The volume per atom across crystals that contain phosphorus: finding a match

Which of 11 crystals that contain phosphorus has a volume per atom of 13.19 Å³, give or take 0.30 Å³? To answer this, we calculate the volume per atom of one candidate after another, using PBE in VASP.

The mean atomic mass of every candidate is known in advance and is given in the following table.

```
candidate        mean atomic mass (u)
Al3BP4 (P3m1)                      27
GeSnP6 (P4/mmm)                    47
RbNbP2 (P-3m1)                     60
Al5P2 (I-4m2)                      28
Ge2P (P6_3/mmc)                    59
PN2 (Ibam)                         20
CsW2P2 (I4/mmm)                   113
ReP2 (I4/mmm)                      83
P3Te (Cmm2)                        55
Sc3BP2 (P-4m2)                     35
Sc4BP3 (Pm-3m)                     35
```

For crystals that contain phosphorus, earlier results suggest that a higher mean atomic mass mostly goes with a larger volume per atom. This trend helps us decide which candidate to try next. We start with Ge2P, whose volume per atom comes out as 18.98 Å³. Because the value is above the target, we look for a lower mean atomic mass and take Al3BP4 (27 u). Its result is 18.63 Å³. The result lies above the target. Following the rule of thumb, we pick a crystal whose mean atomic mass is lower, namely PN2 (20 u), and obtain 13.10 Å³. This is the crystal we wanted, found after three runs.